For AlGaO3 (R-3), the biaxial strain in the (0001) plane is varied until the calculated in-plane stress equals 7.488 GPa within 0.800 GPa. All runs use PBEsol+D3 in SIESTA. Only the following settings can be evaluated: -1.6, -0.8, +0.8 and +1.6 %.

At −1.6 %, the initial run gives −8.461 GPa. At this stage the result is too low. It is known that more stretching needs more tensile stress. The search therefore moves to −0.8 %, where the value is −4.036 GPa.

The linear estimate based on the last two runs is approximately +1.28 %. The closest setting that can be used is +1.6 %, and it yields 7.681 GPa. This meets the tolerance, and the search is complete after three runs.